At which biaxial strain in the (001) plane does MgZnAl4O8 (F-43m) attain a mean nearest-neighbour distance of 1.931 Å, within 0.001 Å? The question was addressed by a series of SevenNet-l3i5 calculations in SevenNet 0.13.0. Runs can be carried out at 0, +0.75, +1.5 and +2.25 % and at no other settings.

Starting at 0 % gave 1.939 Å. A value that was too high was obtained with the first run, which used an extreme setting. Settings on one side only are left to be tried. +1.5 % was run next and yielded 1.931 Å. This lies within the tolerance, and the search was completed.